Screening films with (010) faces for a given ionisation energy

Among 11 films with (010) faces, one is sought whose ionisation energy equals 4.57 eV within 0.05 eV. Each candidate is calculated in turn with PBE in GPAW. The table below lists the band gap of each candidate, taken from earlier calculations.

| candidate | crystal structure | film | band gap (eV) |
|---|---|---|---|
| CdSn2Te2Se(010) | P2_1/m | 6.6 Å | 0.494 |
| KYC4(010) | C2/m | 9.7 Å | 2.447 |
| MgMnS2(010) | Cm | 5.5 Å | 0.291 |
| Li2ScBiS4(010) | C2/m | 3.8 Å | 2.857 |
| Zn2CdO3(010) | Imm2 | 20.4 Å | 0.501 |
| ZnHg2Te3(010) | Imm2 | 6.9 Å | 0.987 |
| Mg4Te3Se(010) | Cm | 11.3 Å | 2.482 |
| Al2SbP(010) | Cm | 4.1 Å | 1.753 |
| Al4As3P(010) | Cm | 4.0 Å | 2.011 |
| BiSbTe2Se(010) | Cm | 8.5 Å | 0.976 |
| GeSe2(010) | Fdd2 | 22.1 Å | 1.056 |

Earlier results for films with (010) faces show that those with a larger band gap mostly have a higher ionisation energy. This guides the choice of candidates. Starting with GeSe2(010), the search obtains an ionisation energy of 5.73 eV. The value exceeds the target. The next choice is MgMnS2(010), which has a smaller band gap of 0.291 eV, and the calculation gives 4.44 eV. From the last two results, a linear estimate puts the target at a band gap of about 0.368 eV. The best match among the remaining candidates is CdSn2Te2Se(010), with 0.494 eV. It gives 4.84 eV. The interval from 0.291 eV to 0.494 eV is where, according to the results and the guiding rule, the band gap of the wanted crystal should lie. None of the candidates not yet computed falls inside it, and the search therefore ended without a result. Its closest approach was MgMnS2(010), at 4.44 eV.